Notes on strain along [010] under uniaxial stress and the target volume per atom of Ge4TeSe2S (Pm)

Question: at which strain along [010] under uniaxial stress does the volume per atom of Ge4TeSe2S (Pm) reach 24.189 Å³, within 0.004 Å³? Calculations with rev-vdW-DF2 in VASP are used to find out. Calculations are limited to -3, -2, -1 and 0 %.

Beginning with 0 %, the value comes out at 24.259 Å³. Current value too high. As stretching a crystal usually gives it more volume, −1 % is the setting to try now. It gives 24.210 Å³. Moving further in the same direction, to −2 %, gives 24.189 Å³. Close enough to 24.189 Å³. Stopped after three runs.